This search looks for the biaxial strain in the (11-20) plane at which the maximum zone-centre phonon frequency without LO shift of GaInAsP (P3m1) comes to 336 cm⁻¹, within 1 cm⁻¹, using PET-OMat-S+D3(BJ) in UPET. We can run calculations only at -0.5, 0, +0.5 and +1 %.

At -0.5 %, the first calculation yields 343 cm⁻¹.

Because the first run already sits at an extreme setting and its value is too high, the search can only move in one direction. The next run takes 0 % and yields 339 cm⁻¹.

From a linear estimate on the last two points, the target lies at about +0.38 %. The run at the nearest setting, +0.5 %, gives 335 cm⁻¹.

This value falls within the tolerance, and the search concludes.